Calculations with PBE+D3 in SIESTA were used to find the biaxial strain in the (0001) plane at which Sb2TeSe2 (R-3m) attains a mean nearest-neighbour distance of 2.9558 Å, within 0.0010 Å. Results can be obtained at 0, +1, +2 and +3 %, and at no other settings.

A first run was made at 0 % and gave 2.9273 Å. Because stretching a crystal usually moves its atoms apart, a value that is too low indicates on which side the next setting should lie. Accordingly, +2 % was tried, with a result of 2.9464 Å. By a linear estimate, the target is reached at about +3.0 %. The run at the nearest setting, +3 %, yielded 2.9561 Å. The target of 2.9558 Å was thus met within the tolerance, and no further runs were made.